To find a volume per atom of 29.867 Å³, within 0.700 Å³, among 15 crystals of space group C222, we calculate the volume per atom of single candidates in turn, with r2SCAN in VASP 6.6.1. Each candidate's mean atomic mass is already available. The table below collects these values.

\begin{tabular}{lr}
\hline
candidate & mean atomic mass (u) \\
\hline
CuAg3Au8 & 163.6 \\
Y2FeCo3B4 & 45.4 \\
ZrHf2NbO8 & 55.8 \\
Ti2NbAl6 & 38.9 \\
Al8Cu3Ag & 42.9 \\
CoNiSn8 & 106.7 \\
Ti2TaNbO8 & 41.5 \\
Ta2WSi6 & 79.4 \\
AgAuBi8 & 197.7 \\
Zr2CoNi3Si4 & 53.0 \\
HfSi2GeO8 & 36.3 \\
TiSi2O6 & 22.2 \\
Cd3Te2Se & 111.9 \\
Zr3HfS8 & 59.1 \\
SiGeSn2 & 84.5 \\
\hline
\end{tabular}

We let earlier results for crystals of space group C222 guide the choice. In those, a higher mean atomic mass mostly came with a larger volume per atom. Our first candidate, CuAg3Au8, has a volume per atom of 19.653 Å³. This is too low, so we turn to a crystal with a higher mean atomic mass: AgAuBi8, whose mean atomic mass is 197.7 u. It gives 30.220 Å³. That is close enough to the target of 29.867 Å³, so this crystal is our answer.